# A target formation energy among crystals of space group I-42m

Among 12 crystals of space group I-42m, we look for one with a formation energy of -0.52 eV/atom ± 0.10 eV/atom. Candidates are calculated one by one with PBEsol in GPAW.

From earlier calculations, the candidates have the following volumes per atom:

| candidate | volume per atom (Å³) |
|---|---|
| Cu2GeO4 | 11.622 |
| In2Ag7Au5Sn2 | 18.072 |
| VCu3S4 | 17.384 |
| AlIn3P4 | 23.948 |
| HfZnCu2S4 | 19.332 |
| SrHfAl2O6 | 10.140 |
| SrZrAl2O6 | 10.151 |
| In4SbP3 | 27.278 |
| NaAg2BiTe4 | 35.040 |
| CdCu2SnS4 | 20.765 |
| HfTi3O8 | 10.071 |
| SrTiAl2O6 | 9.912 |

Earlier results for crystals of space group I-42m show that those with a larger volume per atom mostly have a higher formation energy. This guides the choice.

For Cu2GeO4, the first candidate, the formation energy is -0.92 eV/atom. Too low, so next a crystal with a larger volume per atom: VCu3S4, at 17.384 Å³. It gives -0.52 eV/atom. The search is over: this is the crystal sought. Total: two runs.